### Finding the biaxial strain in the (0001) plane at which MoSe2 (P6_3/mmc) reached a chosen mean nearest-neighbour distance

I wanted to know at which biaxial strain in the (0001) plane the mean nearest-neighbour distance of MoSe2 (P6_3/mmc) would come to 2.5242 Å, within 0.0020 Å. This was worked out with LDA calculations in Quantum ESPRESSO. For this question, the available settings were -3, -1.5, 0, +1.5 and +3 %, and each run used one of these values.

The first setting tried was 0 %, and the result was 2.5028 Å. At this point the value was too low. From physics, stretching a crystal usually moves its atoms apart. Following this, +3 % was run next and gave 2.5229 Å. The result was within the tolerance, and the search ended here after two runs.